### Tuning the mean nearest-neighbour distance of PtSeS (single layer) by biaxial strain in its plane

The mean nearest-neighbour distance of PtSeS (single layer) should come to 2.414 Å, within 0.001 Å. The biaxial strain in its plane that achieves this is sought with PBEsol in GPAW. Runs are possible only at -2, -1, 0, +1 and +2 %.

The first run, at 0 %, gives 2.428 Å.

Because stretching a crystal usually moves its atoms apart, a value that is too high calls for a move toward −2 %. There the result is 2.414 Å. That is within the tolerance of the target, so the search ends.